**Finding the biaxial strain in the (001) plane at which GeSnO4 (I4_1md) reaches a target volume per atom**

At which biaxial strain in the (001) plane does the volume per atom of GeSnO4 (I4_1md) reach 10.619 Å³, within 0.030 Å³? We answer this with PBEsol calculations in VASP 6.6.1. We can only run the calculation at -1.5, 0, +1.5 and +3 %. No other settings are available.

At 0 %, the first run gives 10.839 Å³. With the value too high, and knowing that stretching a crystal usually gives it more volume, we choose -1.5 %. This run gives 10.624 Å³. This meets the target. The search is over after two runs.